Search of mercury vacancies by defect formation energy

Task: among 10 mercury vacancies, find one with a defect formation energy of 2.9 eV, within 0.1 eV. Each candidate is calculated in turn with PBEsol in Quantum ESPRESSO 7.5. We already have the maximum shift of a host atom of each candidate from earlier calculations. They are listed below.

```
candidate,crystal structure,defect,max. shift of a host atom (Å)
Hg6Te5Se,P3m1,"Hg vacancy (site 2 of 6), cell of 35 atoms",0.3
Zn2CdHg3Te6,P3m1,"Hg vacancy (site 1 of 3), cell of 35 atoms",0.4
TiHg4GeSe8,C2,"Hg vacancy (site 2 of 3), cell of 27 atoms",1.4
CdHg3Se4,P-42m,"Hg vacancy (site 2 of 2), −0.5% biaxial strain in the (001) plane, cell of 31 atoms",0.3
HgPbS2,R3m,"Hg vacancy, cell of 27 atoms",1.0
Cd2HgTe3,I-4m2,"Hg vacancy, cell of 29 atoms",0.3
Cd2HgS3,I-4m2,"Hg vacancy, +1% biaxial strain in the (001) plane, cell of 29 atoms",0.2
MgCdHgTe3,Imm2,"Hg vacancy, cell of 29 atoms",0.4
CdHgS2,P-4m2,"Hg vacancy, cell of 31 atoms",0.2
Cd3Hg3Se4S2,P3m1,"Hg vacancy (site 2 of 3), cell of 35 atoms",0.3
```

Among mercury vacancies, earlier results link maximum shift of a host atom and defect formation energy. A larger maximum shift of a host atom mostly means a lower defect formation energy. We pick candidates on that basis.

First candidate: the Hg vacancy in Cd2HgTe3. Result: 1.8 eV.

The value is too low. A smaller maximum shift of a host atom should help, so we try the Hg vacancy in Cd2HgS3 (0.2 Å). It gives 2.9 eV.

This crystal matches the target. The search ends.